Matching the density of BN (zinc blende) to a goal through the share of B replaced by Al

The question here is at which share of B replaced by Al the density of BN (zinc blende) reaches 3.49 g/cm³, within 0.01 g/cm³. We answer it with LDA calculations in Quantum ESPRESSO 7.5. The available settings are limited to 0, 25, 50, 75 and 100 %.

We start at 50 % and get 3.46 g/cm³.

Too low so far. To see which way the value moves, we make a second run at 25 %, which gives 3.51 g/cm³. The search ends without a match. The target of 3.49 g/cm³ falls between the results of the neighbouring settings 25 % and 50 %, yet both miss it by more than the tolerance. Of the two, 25 % comes closest with 3.51 g/cm³. Drawing a straight line between them puts the target at about 35 %.